Goal: among 10 crystals with the wurtzite structure, find one with a band gap of 0.88 eV, within 0.10 eV. Band gap is calculated one candidate at a time with MS2 in GPAW 26.7.0. Structures were relaxed beforehand with r2SCAN. Mean atomic mass, already available, per candidate:

```
candidate  mean atomic mass (u)
GeSn                       95.7
GaSb                       95.7
InSb                      118.3
AlP                        29.0
ZnS                        48.7
SiSn                       73.4
InBi                      161.9
SiGe                       50.4
InN                        64.4
CdSe                       95.7
```

For crystals with the wurtzite structure, a higher mean atomic mass has mostly gone with a smaller band gap in earlier results. That trend steers the selection.

SiSn is run first and gives 0.64 eV. The result is below target, so SiGe, with a lower mean atomic mass of 50.4 u, is next. It gives 0.82 eV. Match found after two runs: this is the crystal that was sought.